Calculations with PET-OMat-S, run in UPET 0.3.1, were used to find the pressure that brings the lattice parameter c of InAu2 (P6_3/mmc) to 5.582 Å, allowing a deviation of 0.009 Å. For this question the available runs cover 0, 5, 10 and 15 GPa only.

The search begins at 0 GPa, where the result is 5.759 Å. So far the result is too high. It is known that pressure usually shortens the lattice parameters, so 10 GPa is the natural next step, and it gives 5.635 Å. By a linear estimate from the last two runs, the target should lie near 14.3 GPa. Using the closest available setting, 15 GPa, gives 5.584 Å. This result lies within the tolerance, and the search ends.